Which of 13 crystals that contain chlorine has a minimum direct gap of 0.954 eV, within 0.200 eV? I calculate the minimum direct gap candidate by candidate with r2SCAN+D3(BJ) in VASP.

Known values of the formation energy, from earlier calculations, for each candidate:

| candidate | structure | formation energy (eV/atom) |
|---|---|---|
| Zn3Bi2S2Cl8 | C2/m | −1.0803 |
| ScAlCl6 | R3 | −2.1428 |
| LiAgCl2 | R-3m | −1.3697 |
| Cd3Bi2S2Cl8 | C2/m | −1.0900 |
| Na2La2NCl5 | I4/mmm | −1.9871 |
| InCuCl4 | C2/m | −1.0856 |
| LiCl | I4/mmm | −2.0674 |
| Rb2CdCl2F2 | P4/mmm | −2.3643 |
| ZnCdBr2Cl2 | Cm | −1.2663 |
| Hg3Bi2S2Cl8 | C2/m | −0.9175 |
| BeCl2 | CdI2 type | −1.3945 |
| CaMg2Cl6 | C2/m | −2.3721 |
| CuBiSCl2 | Cmcm | −0.7733 |

I guide the choice by a trend seen in earlier results for crystals that contain chlorine: those with a higher formation energy mostly have a smaller minimum direct gap. I begin with Cd3Bi2S2Cl8 and obtain a minimum direct gap of 3.125 eV. The last value is too high. I continue with CuBiSCl2, whose formation energy of −0.7733 eV/atom is higher, and get 0.803 eV. This crystal is the one I was looking for, so the search ends here.